For In4Ag3Sn (Pm), the volume per atom is to be brought to 23.70 Å³ within 0.01 Å³ by choosing the strain along [001] under uniaxial stress. Runs use MACE-MPA-0 in MACE 0.3.16. No setting other than -1, 0, +1 and +2 % can be run.

A first run is made at 0 %. It gives 23.62 Å³.

So far the result is too low. It is known that stretching a crystal usually gives it more volume. The search therefore moves to +2 %, which gives 23.77 Å³.

A straight line through the two latest points meets the target at roughly +1.1 %. Next is +1 %, the nearest available, giving 23.70 Å³.

This is close enough, and the search ends.